# Finding the biaxial strain in the (10-10) plane that gives Pd4Se3S5 (R3) a target density

Which biaxial strain in the (10-10) plane brings the density of Pd4Se3S5 (R3) to 6.36 g/cm³, within 0.01 g/cm³? The answer is sought with PBEsol in GPAW 26.7.0. Calculations are available only at the following settings: 0, +1, +2 and +3 %.

We start at 0 % and obtain 6.40 g/cm³. So far the result is too high. It is known that stretching a crystal usually lowers its density. The search therefore continues with +2 % and obtains 6.31 g/cm³.

Drawing a straight line through the last two results puts the target near +0.9 %. At the nearest setting, +1 %, the result is 6.36 g/cm³. Here the result meets the tolerance, and the search ends.